Finding a crystal with a set band gap among crystals of space group P-3m1 that contain oxygen

We are looking among 9 crystals of space group P-3m1 that contain oxygen for one with a band gap of 2.107 eV, to within 0.040 eV. Each candidate is calculated separately with revTPSS in VASP. Before these calculations, all structures had been relaxed with r2SCAN.

Below is the mean atomic mass of each candidate, known before the search starts.

| candidate | mean atomic mass (u) |
|---|---|
| Ba3SrNb2O9 | 55.29 |
| Mg2ZnO3 | 27.00 |
| Hf3SnPb2O9 | 80.84 |
| YScGa2O6 | 36.93 |
| Ba3HfTi2O9 | 55.35 |
| Ba3Hf2TiO9 | 64.06 |
| Nb3SnPb2O9 | 63.72 |
| Ba3Nb2ZnO9 | 53.81 |
| ScGa2InO6 | 39.52 |

For crystals of space group P-3m1 that contain oxygen, earlier results show a band gap that is mostly smaller where the mean atomic mass is higher. We let this guide which candidate to try. The first candidate is ScGa2InO6. Its band gap comes out as 2.275 eV. Too high. The next candidate is Ba3SrNb2O9, with a higher mean atomic mass of 55.29 u, and it gives 3.042 eV. The value for Ba3SrNb2O9 moved the wrong way, which shows that the mean atomic mass is not the whole story. We keep going. To bring the value down we choose a higher mean atomic mass: Ba3Hf2TiO9 has 64.06 u and gives 2.730 eV. Above target, so we go to Hf3SnPb2O9, whose mean atomic mass is higher at 80.84 u. Result: 2.134 eV. That is close enough to 2.107 eV, and this crystal is the one we were after.